### Finding the biaxial strain in the (0001) plane that gives AlBN2 (P3m1) a chosen minimum direct gap

For AlBN2 (P3m1), the task is to find the biaxial strain in the (0001) plane at which the minimum direct gap equals 5.8 eV to within 0.1 eV. The runs below are G0W0@LDA calculations done in ABINIT 10.8.3. Note the two steps: the structures were relaxed with PBEsol, and the properties were calculated afterwards with a different method. The runs can only be made at the following settings: 0, +1.5, +3 and +4.5 %.

As a starting point, we take 0 %. The result is 6.7 eV. The first run used a setting at one end of the range, and its value came out too high. Only settings on one side remain, so the next run uses +1.5 %. It gives 6.5 eV. We are closer now, but not yet there. Going further in the same direction, to +3 %, yields 6.2 eV. The last two runs define a straight line, which crosses the target at about +5.0 %. At +4.5 %, the nearest available setting, the result is 5.8 eV. That is close enough to 5.8 eV, and no further runs are needed.